### Selecting among crystals that contain hafnium by bulk modulus

This part of the data set looks for a crystal among 16 crystals that contain hafnium whose bulk modulus is 176.0 GPa, to within 5.0 GPa. Candidates are calculated one after the other with PET-MAD-S 1.6 in UPET. The table below shows the mean nearest-neighbour distance of every candidate, as known from earlier calculations.

| candidate | mean nearest-neighbour distance (Å) |
|---|---|
| Hf2GeSnC2 (P3m1) | 2.22 |
| HfWSiGeO8 (P-1) | 1.84 |
| HfTaMo4 (Cmmm) | 2.75 |
| HfV4C3 (P6_3/mmc) | 2.15 |
| ZrHfSiN (R3m) | 2.38 |
| HfTi2VN4 (Pmm2) | 2.12 |
| Hf2TaNbV8 (R3m) | 2.66 |
| HfTaC2 (P-4m2) | 2.11 |
| Ca3ZrHf2N6 (C2/m) | 2.29 |
| Hf3MoC4 (R-3m) | 2.26 |
| HfNbV4 (R-3m) | 2.67 |
| Zr4HfN5 (R-3m) | 2.28 |
| HfMoN2 (P-3m1) | 2.24 |
| HfNbN2 (Cm) | 2.20 |
| HfWN2 (Ama2) | 2.19 |
| Zr5HfN8 (R-3m) | 2.12 |

In earlier results for crystals that contain hafnium, a lower bulk modulus mostly appears together with a larger mean nearest-neighbour distance, and the search used this relation to decide which candidates to calculate.

Calculating HfV4C3 first yields a bulk modulus of 189.1 GPa. The result is too high. A crystal with a larger mean nearest-neighbour distance is chosen next, namely HfNbN2, with 2.20 Å, and the calculation gives 231.1 GPa. With HfNbN2, the result moved the wrong way despite the rule of thumb, so other factors besides the mean nearest-neighbour distance play a part. The search is continued. To bring the value down, the search turns to ZrHfSiN, which has a larger mean nearest-neighbour distance of 2.38 Å. Its result is 163.5 GPa. Drawing a straight line through the two most recent results places the target near a mean nearest-neighbour distance of 2.35 Å. The nearest remaining candidate is Ca3ZrHf2N6 (2.29 Å), which yields 174.2 GPa. With this the search ended, since this crystal meets the target of 176.0 GPa, after four runs in total.